Calculations with PBEsol, run in Quantum ESPRESSO, are used to locate the biaxial strain in the (001) plane at which the volume per atom of CaSe (rock salt) comes to 25.708 Å³, with a tolerance of 0.060 Å³. Calculations are available at -1, 0, +1 and +2 % and at no other settings.

We begin at 0 %, where the calculation yields 25.249 Å³.

The value so far is too low. Since stretching a crystal usually gives it more volume, the next setting is +1 %, which gives 25.675 Å³.

With this result inside the tolerance, the search stops here, having taken two runs.